## Biaxial strain in the (001) plane required for a target density of states near the Fermi level in ZrHfTa2Se8 (P2/m)

The aim is the biaxial strain in the (001) plane at which ZrHfTa2Se8 (P2/m) has a density of states near the Fermi level of 0.486 states/eV per atom, within 0.010 states/eV per atom. Runs with r2SCAN+D3(BJ) in VASP 6.6.1 are used to find it. Runs are available only at 0, +1.5, +3 and +4.5 %.

The search starts at 0 %, which gives 0.381 states/eV per atom.

With the extreme setting, the first result was too low. The search therefore continued on the one remaining side with +3 %, which gave 0.458 states/eV per atom.

A straight line through the last two runs reaches the target at about +4.1 %. The nearest available setting, +4.5 %, gives 0.506 states/eV per atom.

The target of 0.486 states/eV per atom falls between the results of the neighbouring settings +3 % and +4.5 %. No setting lies between them, and neither result is within the tolerance. +4.5 % gives the closest value, 0.506 states/eV per atom. Linear interpolation estimates the crossing at about +3.9 %.